Which strain along [010] under uniaxial stress gives HfSnO4 (Cmmm) a band gap of 2.415 eV, within 0.005 eV? Calculations with PBE in ABINIT settle this. A relaxation with PBEsol provides the crystal structures for these calculations. We can run the calculations only at -2, -1, 0, +1 and +2 %.

At 0 %, the first calculation yields 2.405 eV. The result falls short, and a single run does not tell us which way to move. A run at −1 % gives 2.431 eV. No setting reaches 2.415 eV within the tolerance. The target lies between the results for −1 % and 0 %, but neither comes close enough. The closest is 0 %, with 2.405 eV. A straight line between the two results reaches 2.415 eV at about −0.4 %.